# Protocol: selecting one of the crystals of four elements by its electronic permittivity

Using VASP with AK13, I determine which of 10 crystals of four elements has an electronic permittivity of 3.146, to within 0.090, by calculating one candidate after another. The crystal structures were relaxed beforehand with PBEsol. For each candidate the band gap is available from earlier calculations and is listed here.

| candidate | band gap (eV) |
|---|---|
| Li3Al2GaO6 (C2/m) | 6.6 |
| Ba2ZrTiO6 (Fm-3m) | 2.9 |
| Al2InBN4 (P3m1) | 1.7 |
| Ba2TiSnO6 (Fm-3m) | 3.3 |
| Li3AlGa2O6 (C2/m) | 5.8 |
| YAl2InN4 (P3m1) | 2.3 |
| Ba2HfTiO6 (Fm-3m) | 3.0 |
| Al2GaInN4 (P3m1) | 1.9 |
| ScAl2InN4 (P3m1) | 2.4 |
| Ba2TiPbO6 (Fm-3m) | 1.8 |

Guide for the search: among crystals of four elements, earlier results show that a larger band gap mostly comes with a lower electronic permittivity. Run 1: ScAl2InN4, with an electronic permittivity of 5.165. The value is above the target. I move to Li3AlGa2O6, whose band gap is larger (5.8 eV), and obtain 3.124. That matches the target of 3.146 within the tolerance, and I stop after two runs.